# Lattice parameter b of AlB3N4 (Imm2) as a function of pressure

We search for the pressure that brings the lattice parameter b of AlB3N4 (Imm2) to 13.3347 Å within 0.2000 Å, using PET-OMat-S+D3(BJ) in UPET. The setup permits calculations at 0, 2, 4 and 6 GPa and at no other settings.

At 0 GPa, the first run yields 13.6831 Å. The current result is too high, and pressure usually shortens the lattice parameters. The search therefore tries 2 GPa next and obtains 12.7742 Å. This search ends without a qualifying setting. The neighbouring settings 0 GPa and 2 GPa bracket the target of 13.3347 Å, and neither falls within the tolerance. The closest result belongs to 0 GPa, at 13.6831 Å. Linear interpolation between the two results gives about 0.8 GPa for the target.